The task is to find a crystal among 12 crystals that contain cadmium whose mean nearest-neighbour distance is 2.54 Å. A deviation of 0.03 Å is allowed. We calculate one candidate after another with LDA in CP2K 2026.2. The mean atomic mass is already known for each candidate. The table lists it.

```
candidate	mean atomic mass (u)
MgCdCl4 (P2/c)	46.42
Ti3CdC (Pm-3m)	53.60
Zn2CdHgSe4 (Pm)	94.96
Mg2ZnCd2Te5 (R3m)	97.68
CdSnAs2 (P-4m2)	95.24
CdS (NiAs type)	72.23
Cd4TeS3 (P-43m)	84.18
Cd2HgTe3 (P3m1)	134.70
CdSiSe2 (P-6m2)	74.61
AlCd (Fd-3m)	69.70
ZnCdC2O6 (R-3)	29.78
ZnCdO2 (R3m)	52.45
```

For crystals that contain cadmium, earlier results link two properties. A higher mean atomic mass mostly comes with a larger mean nearest-neighbour distance. We pick candidates with this in mind.

ZnCdC2O6 is calculated first. Its mean nearest-neighbour distance is 1.46 Å.

We are below the target. Next is Mg2ZnCd2Te5, with a higher mean atomic mass of 97.68 u. Its result is 2.73 Å.

A linear estimate from the last two results points to a mean atomic mass near 87.52 u. The closest remaining candidate is Cd4TeS3 (84.18 u). The result is 2.56 Å.

This is the crystal we were looking for. The search stops here.